The question was which of 13 crystals that contain nitrogen reaches a shear modulus of 139 GPa within 7 GPa, and we answered it by calculating one candidate at a time with PBEsol in the unnamed code.

Earlier calculations provide the volume per atom for the candidates, as summarised in the table.

```
candidate     structure  volume per atom (Å³)
ScIn5N6            P31m                 15.25
Zr2TiN         P6_3/mmc                 16.34
Hf2NbCN2          P-3m1                 11.37
HfNb2WN4          P-6m2                 10.53
Sc3Al2InN6         C2/m                 10.56
VMoN2              Pnnm                  9.14
Ga6PN5             P31m                 12.58
Ti3NbCN3             Cm                  9.76
TaV2N3              R32                  9.19
Zr2TaNbN4         P-6m2                 11.04
Ti3MoN4            Pmmm                  9.42
ScN         zinc blende                 14.18
Sc3InN4           Pm-3m                 11.53
```

For crystals that contain nitrogen, earlier results show a lower shear modulus mostly where the volume per atom is larger, so this trend guides the search.

A first calculation for Ti3MoN4 yields a shear modulus of 161 GPa.

The result exceeds the target, so the next choice was Sc3Al2InN6, with its larger volume per atom of 10.56 Å³. It gives 150 GPa.

Joining the last two results by a straight line suggests a volume per atom of roughly 11.70 Å³. The closest remaining candidate is Sc3InN4, at 11.53 Å³, which yields 140 GPa.

That is close enough to the target, 139 GPa, and the search ends with this crystal after three runs.